At which strain along [001] under uniaxial stress does the minimum direct gap of Mg3ZnO4 (P4/mmm) reach 3.32 eV, within 0.01 eV? You answer this with PBE+D2 calculations in ABINIT. You start from structures that were already relaxed with PBE. For this task, you pick your runs from -3.6, -2.4, -1.2 and 0 % and from nothing else.

A first calculation at -1.2 % gives 3.36 eV.

This lies too high. To learn which way the value moves, a second run at 0 % follows, giving 3.29 eV.

None of the available settings works. The results for -1.2 % and 0 % enclose the target of 3.32 eV, and both lie outside the tolerance. Of the two, 0 % comes closest with 3.29 eV. A linear estimate places the target at about -0.5 %.